Among 11 crystals that contain oxygen, find one with a mean nearest-neighbour distance of 1.944 Å (tolerance 0.010 Å). Calculations: PBEsol in the unnamed plane-wave code, one candidate per run. Candidates and their known mean atomic mass:

| candidate | structure | mean atomic mass (u) |
|---|---|---|
| La2PO2 | I4/mmm | 68.16 |
| Co3TeO6 | R3 | 40.04 |
| SiGeSn2O8 | P2 | 38.84 |
| YNbO4 | C2/c | 40.97 |
| ZrHf2TiO8 | I-4 | 52.01 |
| GaPO4 | I-4 | 27.45 |
| Ba2GeO4 | I4/mmm | 58.76 |
| Ir3RuO8 | Immm | 67.14 |
| Hf2TiSiO8 | P2 | 46.74 |
| HfZn2SnO6 | R3 | 52.40 |
| Sr2VReO6 | Fm-3m | 50.84 |

The choice uses a trend from earlier results for crystals that contain oxygen: where the mean atomic mass is higher, the mean nearest-neighbour distance is mostly larger too. First up: La2PO2, giving 2.549 Å. Above the target. A lower mean atomic mass is tried with SiGeSn2O8 (38.84 u), which gives 1.852 Å. A linear estimate from the last two points gives a mean atomic mass of about 42.71 u. YNbO4 (40.97 u) is nearest and gives 1.951 Å. This crystal fits, so the search stops.